### Share of Rb replaced by Cs as a handle on the density of RbH (rock salt)

We look for the share of Rb replaced by Cs that gives RbH (rock salt) a density of 3.08 g/cm³, within 0.04 g/cm³, using r2SCAN calculations in GPAW 26.7.0. You may choose from 0, 25, 50, 75 and 100 %, and no other settings are possible.

A first calculation at 0 % yields 2.66 g/cm³. Since the starting setting was an extreme one and its result came out too low, the search can only move in one direction. Trying 25 % gives 2.85 g/cm³. Next, a linear estimate from the last two runs gives about 55 %, so the run is made at 50 %. It gives 3.05 g/cm³. Since this is within the tolerance, no further runs are needed. In total the search took three runs.